## Finding the pressure at which Sr2CoWS6 (Fm-3m) reaches a target lattice parameter a

Which pressure gives Sr2CoWS6 (Fm-3m) a lattice parameter a of 9.34 Å? We accept results within 0.01 Å. The calculations use GPAW with PBE. The choice is limited to 0, 2, 4 and 8 GPa. A run at a setting in between is not possible.

At 0 GPa, the first run gives 9.41 Å. The last run gives a value that is too high. The next setting follows from the fact that pressure usually shortens the lattice parameters. It is 2 GPa, and it gives 9.33 Å. This meets the target. The search is over after two runs. An interpolation between the runs puts exactly 9.34 Å at about 1.75 GPa.